The density of Ti3MoN2 (Imm2) should come to 6.20 g/cm³, within 0.01 g/cm³. The biaxial strain in the (001) plane that achieves this is sought with PET-OMAD-S in UPET 0.3.1. Runs are possible only at -3, -2, -1 and 0 %.

Run one: 0 %, giving 6.13 g/cm³. Because stretching a crystal usually lowers its density, a value that is too low calls for a move toward −2 %. There the result is 6.27 g/cm³. A straight line through the last two runs reaches the target near −1.0 %. The nearest available setting is −1 %, which gives 6.20 g/cm³. That is within the tolerance of the target, so the search ends.